# The ionisation energy of films that contain indium and the search for a specified value

Which of 9 films that contain indium has an ionisation energy of 5.478 eV, to within 0.050 eV? To answer this, candidates are calculated one after another with LDA in Quantum ESPRESSO. Values of the band gap from earlier calculations are listed below for all candidates.

| candidate | crystal structure | film | band gap (eV) |
|---|---|---|---|
| Ga2InSbAs2(11-20) | P3m1 | 4.2 Å | 1.27 |
| Al4InSbAs4(010) | Imm2 | 8.2 Å | 0.78 |
| InHO2(100) | Pmn2_1 | 8.1 Å | 1.65 |
| GaInSb2(11-20) | R3m | 4.4 Å | 0.97 |
| In3AsP2(100) | Imm2 | 6.3 Å | 0.39 |
| Ga2In2As3P(11-20) | R3m | 10.2 Å | 0.74 |
| Al2Ga2InAs5(11-20) | R3m | 6.1 Å | 0.21 |
| GaIn2As3(100) | I-4m2 | 4.2 Å | 1.09 |
| Al2GaInO6(10-10) | P-3m1 | 8.2 Å | 1.73 |

The choice of candidates is guided by earlier results for films that contain indium, in which a larger band gap mostly accompanies a higher ionisation energy.

The first calculation, for GaIn2As3(100), gives 5.212 eV. Since the result is too low, the search moves to a larger band gap. The candidate Ga2InSbAs2(11-20), whose band gap is 1.27 eV, gives 5.225 eV. This is too low, so a crystal with a larger band gap is taken next. The choice is InHO2(100), with a band gap of 1.65 eV, and it gives 6.495 eV. The screening stops here without a result. Taken together, the computed values and the selection rule indicate a band gap between 1.27 eV and 1.65 eV for the wanted crystal, and none of the candidates still untried lies in that range. The value closest to the target of 5.478 eV was 5.225 eV, obtained for Ga2InSbAs2(11-20).